### Al3GaSb4 (P-43m): finding the biaxial strain in the (001) plane that gives the wanted volume per atom

To find the biaxial strain in the (001) plane at which the volume per atom of Al3GaSb4 (P-43m) comes to 28.9 Å³, give or take 0.1 Å³, I did a series of PBEsol runs in VASP 6.6.1. I have -2, -1, 0, +1 and +2 % to choose from when setting up runs, and nothing in between.

The first run, at -2 %, gives 28.5 Å³.

The result so far is too low. Since stretching a crystal usually gives it more volume, I moved to -1 %, which gives 28.9 Å³. This lies within the tolerance, which ends the search after two runs.